Search over biaxial strain in the (001) plane for a target density of states near the Fermi level in Al3Co2CuRu2 (P2/m)

At which biaxial strain in the (001) plane does the density of states near the Fermi level of Al3Co2CuRu2 (P2/m) come to 0.944 states/eV per atom, within 0.005 states/eV per atom? Calculations with PBE in VASP give the answer. Results can be looked up for the settings -1.5, 0, +1.5 and +3 %, but not for any intermediate setting.

A first calculation at 0 % yields 0.958 states/eV per atom. This value is too high. With only one run we cannot tell in which direction to move, so we try -1.5 % next and get 0.934 states/eV per atom. For the settings available, 0.944 states/eV per atom cannot be hit. It lies between the results of the neighbouring settings -1.5 % and 0 %, and neither is within the tolerance. The nearest result is 0.934 states/eV per atom, from -1.5 %. Drawing a straight line between the two gives about -0.9 % for the target.